Tuning the shortest interatomic distance of As (R-3m) by biaxial strain in the plane normal to [001]

To find the biaxial strain in the plane normal to [001] that brings the shortest interatomic distance of As (R-3m) to 2.520 Å (within 0.002 Å), a series of PBEsol calculations was run in the unnamed plane-wave code. Only the following settings can be checked: -1.63, 0, +0.3 and +3.63 %.

A first calculation at 0 % returns 2.517 Å. At this stage the value is too low. Given that stretching a crystal usually moves its atoms apart, +0.3 % is the setting to try. It returns 2.521 Å.

That is within tolerance of the target, so the search stops here. For reference, interpolation gives about +0.225 % as the setting for exactly 2.520 Å.